**Search for the biaxial strain in the (10-10) plane that gives TiC (P6_3/mmc) a target in-plane stress**

At which biaxial strain in the (10-10) plane does TiC (P6_3/mmc) have an in-plane stress of 1.9 GPa? A deviation of up to 0.4 GPa is accepted. The search uses GFN1-xTB calculations run in tblite. The set of accessible settings is limited to -2, -1, +1 and +2 %.

The search starts at -1 %. The result is -2.0 GPa. The current value is too low. It is known that more stretching needs more tensile stress. The next setting is chosen on that basis. The run uses +2 %. It gives 3.4 GPa. Drawing a straight line through the last two runs puts the target at about +1.2 %. The run is made at +1 %, as close as possible. It gives 1.8 GPa. This matches the target of 1.9 GPa closely enough. The search ends.